# Biaxial strain in the (100) plane required for a target strain normal to the plane in NiCu4 (C2/m)

The target is a strain normal to the plane of 1.04 % for NiCu4 (C2/m), within 0.10 %, and the setting to be found is the biaxial strain in the (100) plane. All runs use LDA in VASP. The available settings are limited to -1, -0.5, +0.5 and +1 %, and no runs are possible between or beyond them.

At +0.5 %, the first calculation gives -0.50 %.

So far the result is too low. It is known that a crystal that is stretched in a plane usually gets thinner across it, and this points to -0.5 % as the next setting. That run gives 0.49 %.

A straight line through the last two runs reaches the target at about -1.06 %. The nearest available setting is -1 %, which gives 1.02 %.

This is within the tolerance, so the search ends here after three runs.

For reference, all runs are collected in the following table in the order they were made.

```
strain (%),normal strain (%)
0.5,-0.50
-0.5,0.49
-1,1.02
```